Looking among crystals that contain nitrogen for one with the wanted shear modulus

We want to find, among 12 crystals that contain nitrogen, one with a shear modulus of 101 GPa, give or take 5 GPa. I calculate the shear modulus with PET-MAD-S 1.6 in UPET 0.3.1 for one candidate after the other. Here is the formation energy of each candidate, as known from earlier calculations:

<table>
<tr><th>candidate</th><th>structure</th><th>formation energy (eV/atom)</th></tr>
<tr><td>Nb2AlN3</td><td>C2/m</td><td>-1.20</td></tr>
<tr><td>Sc2AlInN4</td><td>C2/m</td><td>-1.39</td></tr>
<tr><td>Cd2NF</td><td>R-3m</td><td>-0.63</td></tr>
<tr><td>Ga3AsPN</td><td>P3m1</td><td>-0.26</td></tr>
<tr><td>ZrRu3N4</td><td>C2/m</td><td>-0.13</td></tr>
<tr><td>ZrSiN2</td><td>P4/mmm</td><td>-0.68</td></tr>
<tr><td>YScAl2N4</td><td>R3m</td><td>-1.61</td></tr>
<tr><td>KBeN</td><td>Cmce</td><td>-0.67</td></tr>
<tr><td>Pb2BrN</td><td>R-3m</td><td>-0.13</td></tr>
<tr><td>Sc3GaIn2N6</td><td>P2/m</td><td>-1.08</td></tr>
<tr><td>HfTiCN</td><td>Cm</td><td>-1.56</td></tr>
<tr><td>ZrSn2N4</td><td>Pm</td><td>-0.41</td></tr>
</table>

For crystals that contain nitrogen, earlier results suggest that the formation energy and the shear modulus mostly move in opposite directions: a higher formation energy tends to mean a lower shear modulus. I chose the candidates with this in mind.

First came ZrRu3N4. Its shear modulus came out at 91 GPa.

That is too low, so the next candidate has a lower formation energy: Ga3AsPN, with -0.26 eV/atom. It gave 49 GPa.

The result for Ga3AsPN did not follow the rule of thumb and moved away from the target. The formation energy is clearly not the only thing that matters, so I kept going. Since the result is below the target, I moved to a lower formation energy and took ZrSiN2 (-0.68 eV/atom), which gave 99 GPa.

That matches the target of 101 GPa within the tolerance, so this is the crystal I was looking for. It took three runs to find it.